What we set out to find was the pressure that brought the lattice parameter c of Zr2HfTiO8 (Pmm2) to 5.0652 Å within 0.0080 Å, using SevenNet-l3i5+D3(BJ) calculations in SevenNet 0.13.0. Only the settings 0, 2.5, 5 and 10 GPa are admissible for the calculations.

We opened with a run at 0 GPa. It returned 5.2208 Å.
At this point the value was too high. We knew that pressure usually shortens the lattice parameters, so we moved to 5 GPa, which gave 5.1269 Å.
The linear estimate from the last two runs put the target at about 8.3 GPa, so we went to 10 GPa, the nearest available setting. That gave 5.0610 Å.
This was close enough to 5.0652 Å, so no further runs were needed.